Candidate by candidate, PBE calculations in CP2K test 9 crystals that contain tin for a minimum direct gap within 0.060 eV of 1.417 eV.

The following table collects the formation energy of each candidate, as known from earlier calculations.

<table>
<tr><th>candidate</th><th>structure</th><th>formation energy (eV/atom)</th></tr>
<tr><td>Sr2ZrSnO6</td><td>Amm2</td><td>−2.6581</td></tr>
<tr><td>Cd2SiSnN4</td><td>Pc</td><td>−0.0849</td></tr>
<tr><td>SrZr2SnO6</td><td>P4/mmm</td><td>−2.7906</td></tr>
<tr><td>SnPb2S4</td><td>Ama2</td><td>−0.4396</td></tr>
<tr><td>Zn3SnO4</td><td>Cm</td><td>−1.2094</td></tr>
<tr><td>Si2GeSnO8</td><td>C2/m</td><td>−1.9127</td></tr>
<tr><td>WSnO5</td><td>Pc</td><td>−1.7110</td></tr>
<tr><td>CaTi2SnO6</td><td>Amm2</td><td>−2.7149</td></tr>
<tr><td>Rb4SnO4</td><td>P-1</td><td>−1.3779</td></tr>
</table>

In earlier results for crystals that contain tin, candidates whose formation energy is higher mostly have a minimum direct gap that is smaller. This guides which one the search tries.

The first candidate is Sr2ZrSnO6, and its minimum direct gap comes out at 2.581 eV. That is too high, so we pick a crystal with a higher formation energy: Zn3SnO4, with −1.2094 eV/atom. It gives 1.453 eV. This crystal fits the target, and the search finishes after two runs.